Lattice parameter a as a selection criterion for crystals with the cubic perovskite structure

A crystal is sought among 14 crystals with the cubic perovskite structure whose lattice parameter a lies within 0.06 Å of 4.80 Å. The candidates are calculated in turn with PBE, run in VASP.

The search is guided by the mean atomic mass, which is known for all candidates:

| candidate | mean atomic mass (u) |
|---|---|
| CaTiSe3 | 64.97 |
| PtHBr3 | 87.16 |
| CrGaPd3 | 88.20 |
| KMgPd3 | 76.53 |
| YWF3 | 65.95 |
| SrVO3 | 37.31 |
| PtPbS3 | 99.69 |
| BaMoO3 | 56.26 |
| SrAgI3 | 115.24 |
| MgAuI3 | 120.40 |
| SmAuSe3 | 116.85 |
| TiWSi3 | 63.19 |
| TaNbSb3 | 127.83 |
| PtTeSe3 | 111.92 |

The choice is guided by a trend seen in earlier results for crystals with the cubic perovskite structure: where the mean atomic mass is higher, the lattice parameter a is mostly larger. The calculation for TaNbSb3, the first candidate, gives a lattice parameter a of 5.28 Å. The result is above the target. The next candidate should have a lower mean atomic mass, and PtPbS3 (mean atomic mass 99.69 u) gives 4.78 Å. The search ends here after two runs: this crystal meets the target.